The aim of this numerical experiment is to find, among 8 crystals of three elements, one whose density is 3.3 g/cm³ within 0.4 g/cm³. The density is calculated with r2SCAN in the unnamed plane-wave code, one candidate at a time.

For every candidate the mean atomic mass is known in advance, and it is given in the table below.

| candidate | structure | mean atomic mass (u) |
|---|---|---|
| AlBP2 | P3m1 | 24.9 |
| Sc2SeC | R3m | 45.2 |
| Ta3VC4 | Cmmm | 80.2 |
| MnPbO2 | Cmcm | 73.5 |
| CaBe3O4 | I-42m | 16.4 |
| HfTa3C4 | P4/mmm | 96.2 |
| HfGe3O8 | Immm | 43.7 |
| SrHgF3 | R3c | 69.0 |

Among crystals of three elements, a higher mean atomic mass has in earlier results mostly gone together with a higher density. The search uses this to decide which candidate to try.

For SrHgF3, with which the search opens, the result is 6.1 g/cm³. The result is above the target, so we continue with Sc2SeC, a candidate with a lower mean atomic mass (45.2 u), and obtain 3.5 g/cm³. Since the value falls inside the tolerance, the search ends here with this crystal as the one sought.